We seek the pressure at which SrZnOsO4 (I4mm) has a lattice parameter a of 3.8016 Å, to within 0.0020 Å. The lattice parameter a is calculated with PET-OMat-S using UPET. Consider only 0, 1.5, 3 and 6 GPa, since runs at any other setting are not possible here.

The first run, at 0 GPa, gives 3.8234 Å. The value so far is too high. Since pressure usually shortens the lattice parameters, the next setting is 3 GPa. It gives 3.8027 Å. Since this agrees with the target 3.8016 Å within the tolerance, the search stops here.